In this section I try to find which of 11 crystals that contain titanium has a mean nearest-neighbour distance of 2.013 Å to within 0.020 Å, calculating the mean nearest-neighbour distance of one candidate after another with SevenNet-l3i5 in SevenNet.

Each candidate is listed below together with its mean atomic mass, which was known in advance.

```
candidate   structure  mean atomic mass (u)
HfTiNb2Si8       Amm2                  53.1
TiSnPb2O6        Amm2                  67.7
HfTiN2           C2/m                  63.6
TiTaRu2       Heusler                 107.7
ZrTiSn2O6      P4/mmm                  47.3
La3TiO6         P-62m                  56.1
TiGe2SnO6        Amm2                  40.8
ZrTi2NbO8        C222                  34.0
TiMoC2           Pmm2                  42.0
TiNbO4          I-4m2                  34.1
Ti2SnPbO6      P4/mmm                  51.8
```

Previous results for crystals that contain titanium reveal a tendency for a higher mean atomic mass to accompany a larger mean nearest-neighbour distance, and the candidates were chosen with this in mind.

I started with HfTiNb2Si8, and its mean nearest-neighbour distance comes out as 2.532 Å. This is too high, so the next candidate should have a lower mean atomic mass: ZrTi2NbO8, with a mean atomic mass of 34.0 u, which gives 2.005 Å. This value is sufficiently close to the target, so this crystal is the one the search was aiming for.